Among 10 crystals of space group C2/m, we look for a transverse speed of sound of 3.41 km/s, within 0.07 km/s. Calculations with PET-OMat-S in UPET test the candidates one after another.

For every candidate, the mean atomic mass is known in advance:

| candidate | mean atomic mass (u) |
|---|---|
| V2Cd2O7 | 39.9 |
| CaScGa8 | 64.3 |
| Pb2SeS | 131.4 |
| Ti3V3C2N4 | 31.4 |
| Ni3Cu4 | 61.5 |
| ZrHf4TiN6 | 78.1 |
| Sr3CdFe2O6 | 48.6 |
| Ni3Sb4 | 94.7 |
| GeSn4PbTe6 | 126.7 |
| Na3In2CoO6 | 37.8 |

Among crystals of space group C2/m, a higher mean atomic mass mostly goes with a lower transverse speed of sound. Earlier results show this. We use it to pick the next candidate.

1. First up: Ti3V3C2N4, with a transverse speed of sound of 5.14 km/s.
2. That is too high. So a crystal with a higher mean atomic mass comes next: ZrHf4TiN6, whose mean atomic mass is 78.1 u. It gives 3.46 km/s.

That is close enough to 3.41 km/s. The search ends after two runs.